At which strain along [0001] under uniaxial stress does Pt (hcp) have a maximum zone-centre phonon frequency without LO shift of 153.3 cm⁻¹, within 0.7 cm⁻¹? The calculations below, done with MACE-MPA-0 in MACE, answer this. Runs are possible only at -1.5, -0.75, 0, +0.75 and +1.5 %.

At 0 %, the first run gives 154.7 cm⁻¹. This is above the target, and the direction is not yet known. A second run at −0.75 % gives 158.0 cm⁻¹.

The last step increased the distance to the target. At +1.5 %, on the other side, the result is 147.9 cm⁻¹. With the target between the results at 0 % and +1.5 %, the next setting is +0.75 %, giving 151.3 cm⁻¹. No setting reaches the target of 153.3 cm⁻¹ within the tolerance. The target lies between the results for 0 % and +0.75 %, which are neighbouring settings, but neither result is close enough. The closest is 0 %, at 154.7 cm⁻¹. A straight line between the two results reaches 153.3 cm⁻¹ at about +0.31 %.